The aim is to find which of 13 crystals of four elements has a Debye temperature of 436 K, within 10 K. The Debye temperature is calculated with SevenNet-l3i5 in SevenNet, one candidate at a time.

Previous calculations supply the volume per atom of all candidates, as shown in the table below.

| candidate | structure | volume per atom (Å³) |
|---|---|---|
| CuAgGeS3 | Cm | 20.8 |
| Ba2ScHfO6 | Fm-3m | 14.9 |
| Sr2Li2AlSn | P6_3mc | 28.3 |
| Mg4ZnCd2O7 | Cm | 11.0 |
| NaAgBi2O6 | R3 | 15.2 |
| LaLuAl2O6 | R3 | 10.8 |
| TiSiSn2O8 | Immm | 10.9 |
| Ti3Nb3Al2C4 | P3m1 | 13.2 |
| ScGaCu2O4 | P-3m1 | 12.2 |
| TaPb2AsS6 | C2/m | 23.5 |
| SrCaSn2O6 | Fm-3m | 13.7 |
| AlIn2Cu3O6 | P-3m1 | 12.8 |
| Sc3Zn2GaO8 | Cm | 12.1 |

Previous work on crystals of four elements indicates that a larger volume per atom usually accompanies a lower Debye temperature. This relation helps decide which candidate to try next.

1. We begin with Mg4ZnCd2O7, for which the calculation gives 528 K.
2. The result lies above the target, so the next choice is SrCaSn2O6, with a larger volume per atom of 13.7 Å³. This gives 544 K.
3. Against the rule of thumb, SrCaSn2O6 gave a value further from the target. The volume per atom alone does not decide the outcome, and the search goes on. As the result exceeds the target, we turn to a crystal with a larger volume per atom, namely NaAgBi2O6 (15.2 Å³), which yields 202 K.
4. A straight line through the last two results puts the target at a volume per atom of about 14.2 Å³. Of the candidates left, Ba2ScHfO6 (14.9 Å³) comes nearest, and it gave 434 K.

That value is close enough to the target of 436 K, so this crystal is the one sought.